Matching a wanted band gap within a set of crystals that contain oxygen

We look for a band gap of 6.5 eV, within 0.2 eV, among 9 crystals that contain oxygen. Each candidate is calculated separately. The method is r2SCAN+rVV10, the unnamed program.

The known values of the mean atomic mass are these:

| candidate | structure | mean atomic mass (u) |
|---|---|---|
| ZrO2 | P4_2/nmc | 41.07 |
| CaV2O6 | C2/m | 26.44 |
| V2O5 | C2/c | 25.98 |
| ZnO | wurtzite | 40.69 |
| SiO2 | I-42d | 20.03 |
| TcAgO4 | I4_1/a | 44.81 |
| Pb3O4 | Pbam | 97.94 |
| BeO | wurtzite | 12.51 |
| SiO2 | Cmc2_1 | 20.03 |

The mean atomic mass helps us here. In earlier results for crystals that contain oxygen, crystals with a higher mean atomic mass mostly had a smaller band gap.

First we calculate BeO. Its band gap is 8.5 eV. The value is above the target. Next comes CaV2O6, whose mean atomic mass is higher at 26.44 u. The result is 3.2 eV. The result is too low. A crystal with a lower mean atomic mass should help. We choose SiO2 (I-42d), at 20.03 u, and get 6.6 eV. That is close enough. SiO2 (I-42d) gives 6.6 eV, which matches the target of 6.5 eV.